**ScCuS2 (P3m1): locating the pressure that yields a chosen band gap**

This entry records a search for the pressure at which ScCuS2 (P3m1) has a band gap of 1.86 eV, to within 0.01 eV. All runs use G0W0@LDA in ABINIT. The geometries were not relaxed in these calculations but taken from an earlier relaxation with PBE. It should be recorded that runs were possible at 0, 1.5, 3 and 6 GPa and at no other settings.

At 6 GPa, the result was 1.79 eV.

Since the first run already sat at the end of the range and fell short of the target, the only settings left to test are on the opposite side. Setting 3 GPa was taken next and gave 1.84 eV.

A linear estimate from the last two results places the target near 1.8 GPa. The run at 1.5 GPa, the closest setting available, gave 1.86 eV.

This result falls within the accepted tolerance around the target of 1.86 eV. No further setting was tested.